Out of 11 crystals that contain carbon, we want the one with a minimum direct gap of 7.228 eV, within 0.100 eV. Candidates are calculated in turn with r2SCAN, using the unnamed code. For each candidate, the mean nearest-neighbour distance is already known from earlier calculations, as listed here.

| candidate | structure | mean nearest-neighbour distance (Å) |
|---|---|---|
| PbP2H5CI3 | Amm2 | 1.893 |
| AuCSN | R3m | 1.515 |
| GeC | Iba2 | 1.760 |
| SiCO4 | P-3m1 | 1.451 |
| AgCSN | R3m | 1.544 |
| CdCO3 | R-3c | 1.489 |
| Al4C3 | R-3m | 1.962 |
| ZrSiC2 | R3m | 1.973 |
| CO2 | P3_221 | 1.391 |
| SnC | zinc blende | 2.186 |
| Ge2CO6 | C222 | 1.534 |

Among crystals that contain carbon, a larger mean nearest-neighbour distance has mostly gone with a smaller minimum direct gap in earlier results. That guides which candidate we try.

For SnC, the first candidate, the minimum direct gap is 0.973 eV. Too low. We move to a smaller mean nearest-neighbour distance and take CO2, with 1.391 Å, which gives 7.213 eV. The search stops with this crystal, since it is the one we were looking for.